Which biaxial strain in the (001) plane brings the strain normal to the plane of VCoSi (Pnma) to −0.415 %, give or take 0.080 %? The answer comes from PBE calculations in VASP 6.6.1. Results are available for -1, -0.5, +0.5 and +1 %, and nowhere in between.

A first calculation at −1 % yields 0.772 %.

It is known that a crystal that is stretched in a plane usually gets thinner across it. With the current value too high, the next setting is −0.5 %, and it gives 0.381 %.

Drawing a straight line through the last two results puts the target near +0.52 %. The closest setting on offer, +0.5 %, gives −0.373 %.

With the target of −0.415 % met within the tolerance, the search ends.